Choosing one of the crystals that contain tin by its maximum zone-centre phonon frequency without LO shift

I tried to identify which of 12 crystals that contain tin has a maximum zone-centre phonon frequency without LO shift matching 169.17 cm⁻¹ within 30.00 cm⁻¹. For this I ran PET-OMat-S calculations in UPET 0.3.1, one candidate at a time.

Earlier calculations give the volume per atom for every candidate. I list them below.

| candidate | volume per atom (Å³) |
|---|---|
| SiGeSnN4 (P2_1/m) | 13.32 |
| Si3Sn (P3m1) | 23.93 |
| GaFe6Sn (P-6m2) | 13.13 |
| Si4SnC5 (I-4) | 11.47 |
| Rb2CaSnBr6 (P4/mmm) | 39.37 |
| In4Au3Sn (P4mm) | 23.42 |
| Ni3PdSi2Sn2 (Pm) | 15.64 |
| K2SnI6 (P4/mnc) | 44.48 |
| SiSn2 (P3m1) | 30.82 |
| Cu2SnBi (P-6m2) | 20.56 |
| Li2Sc2Sn (P4/mbm) | 20.18 |
| CdSnSbN (P3m1) | 25.65 |

Among crystals that contain tin, a larger volume per atom mostly goes with a lower maximum zone-centre phonon frequency without LO shift, according to earlier results. This helped me decide which candidate to try.

The search started with Si3Sn, whose maximum zone-centre phonon frequency without LO shift turned out to be 444.10 cm⁻¹. The value was too high. I therefore picked Rb2CaSnBr6, with a larger volume per atom of 39.37 Å³, and got 190.61 cm⁻¹. This crystal is the one I was looking for, so the search ended there.